We look for the pressure at which Co2PI (P-6m2) has a Fermi velocity of 3.099 ×10⁵ m/s, within 0.020 ×10⁵ m/s, and run PBE calculations in VASP to find it. The workflow accepts only 0, 5, 10 and 15 GPa as settings, so the answer has to come from this list.

We start at 0 GPa and get 2.924 ×10⁵ m/s.

We begin at the edge of the range and get a value that is too low. This leaves one direction open, so we continue with 5 GPa and obtain 3.101 ×10⁵ m/s.

That is within the tolerance, so no further runs are needed.

Exactly 3.099 ×10⁵ m/s would come at about 4.94 GPa, by interpolation between the runs.